**Which biaxial strain in the (110) plane brings the minimum direct gap of Si5GeN8 (I-4) to a set value?**

Which biaxial strain in the (110) plane gives Si5GeN8 (I-4) a minimum direct gap of 3.430 eV, to within 0.040 eV? Runs with PBE in GPAW 26.7.0 settle the question. Only the settings 0, +1, +2 and +3 % are available for runs.

Run one uses 0 % and returns 3.699 eV. The first value is too high, and the setting behind it already lies at the edge of the range. The remaining candidates all lie on one side, and +2 % comes next. It yields 3.337 eV. The target lies between the results at 0 % and +2 %, so the next run uses +1 %, between the two. It gives 3.537 eV. No setting reaches the target of 3.430 eV. The neighbouring settings +1 % and +2 % give results on either side of it, but neither lies within the tolerance. The closer one is +2 %, with 3.337 eV. A straight line between the two results crosses the target at about +1.5 %.